Which of the crystals that contain magnesium has the wanted effective electron mass

Using FLEUR MaX-R8.1 with WC, we calculate the effective electron mass of 8 crystals that contain magnesium one at a time, until one reaches 0.12 mₑ within 0.01 mₑ. The crystal structures were not relaxed with the same method. That step had already been done with PBE. From earlier calculations, the band gap of each candidate is already known. The values are listed below.

| candidate | structure | band gap (eV) |
|---|---|---|
| MgZnO2 | R-3m | 2.35 |
| MgGa4CdO8 | F-43m | 2.07 |
| MgZnTe2 | P-4m2 | 1.36 |
| RbMgF3 | cubic perovskite | 6.82 |
| MgZnO2 | P-4m2 | 1.80 |
| CsMgCl3 | P6_3/mmc | 5.02 |
| MgZnO2 | P3m1 | 1.64 |
| Mg2TiSiO6 | R3 | 3.37 |

To choose among the candidates, we use a trend seen in earlier results for crystals that contain magnesium: those with a larger band gap mostly show a larger effective electron mass.

We start the search with CsMgCl3 and obtain 0.38 mₑ. The result is above the target. We therefore choose a candidate with a smaller band gap, namely Mg2TiSiO6 at 3.37 eV, and obtain 2.07 mₑ. This result for Mg2TiSiO6 lies further from the target, which the rule of thumb did not predict. So the band gap is only part of the picture, and we carry on. Since the value is too high, the next candidate should have a smaller band gap. We take MgZnTe2, with 1.36 eV, which gives 0.12 mₑ. That matches the target of 0.12 mₑ, so this is the crystal we wanted, and the search is complete after three runs.